Finding the biaxial strain in the (001) plane that gives ZrTiPb2O6 (P4mm) a chosen in-plane stress

Using r2SCAN+rVV10 in the unnamed code, we determine the biaxial strain in the (001) plane at which ZrTiPb2O6 (P4mm) attains an in-plane stress of 4.89 GPa, to within 0.40 GPa. We compute this quantity only at -2.4, -1.2, +1.2 and +2.4 %.

At -1.2 %, the calculation yields -2.03 GPa. Because more stretching needs more tensile stress and the present value is too low, we choose +1.2 % as the next setting. It gives 2.39 GPa. Drawing a straight line through the two latest results places the target at about +2.6 %. At the nearest setting, +2.4 %, we find 4.92 GPa. The result meets the tolerance, and no further runs are needed.